The aim is to find the biaxial strain in the (110) plane at which the mean nearest-neighbour distance of TiRu (CsCl type) reaches 2.6626 Å, to within 0.0008 Å. This is determined from calculations with PET-OMat-S in UPET. Calculations are available only at 0, +1, +2 and +3 %.

At 0 %, the first calculation gives 2.6680 Å. A value above the target from the first run, taken at an end of the range, leaves only one direction open. Next in that direction is +1 %, with a result of 2.6628 Å. This lies within the tolerance, so the search ends here.